# Dependence of the minimum direct gap of YN (rock salt) on thickness of a film with (001) faces

At what thickness of a film with (001) faces does the minimum direct gap of YN (rock salt) equal 0.185 eV to within 0.006 eV? This is determined by PBE calculations in VASP 6.6.1. Only the settings 7.4, 12.3, 17.2 and 22.1 Å can be computed.

Starting at 12.3 Å, the result is 0.230 eV.

Since the result lies above the target and one run fixes no direction, a further run is made at 17.2 Å. It yields 0.189 eV. With this result the target of 0.185 eV is reached within the tolerance, and the search stops.